Which of 9 films with (101) faces had an ionisation energy of 6.82 eV, within 0.10 eV? To find out, we calculated the ionisation energy of one candidate at a time, using r2SCAN in the unnamed code.

Before starting, we collected the band gap of every candidate from earlier calculations, as shown in the following table.

| candidate | crystal structure | film | band gap (eV) |
|---|---|---|---|
| Mg4SiGe(101) | P4/mmm | 3.6 Å | 1.08 |
| LaNbO4(101) | I4_1/a | 14.6 Å | 4.60 |
| TiO2(101) | I4_1/amd | 7.0 Å | 3.23 |
| SrAlGaS4(101) | P4/nbm | 9.2 Å | 3.01 |
| GeO2(101) | P4_12_12 | 8.2 Å | 4.04 |
| Bi2TeO2(101) | I4/mmm | 3.8 Å | 1.09 |
| LaClO(101) | P4/nmm | 14.2 Å | 4.47 |
| HfO2(101) | P4_2/nmc | 5.8 Å | 4.75 |
| YVO4(101) | I4_1/a | 13.7 Å | 3.34 |

Our choice was guided by earlier results for films with (101) faces. In those, a larger band gap had mostly come with a higher ionisation energy.

Our first calculation was for LaClO(101), which gave 6.41 eV.

Since the value was too low, the next candidate needed a larger band gap. We took HfO2(101) (4.75 eV), which gave 6.89 eV.

Its result fell within the tolerance of the target, and we ended the search after two runs.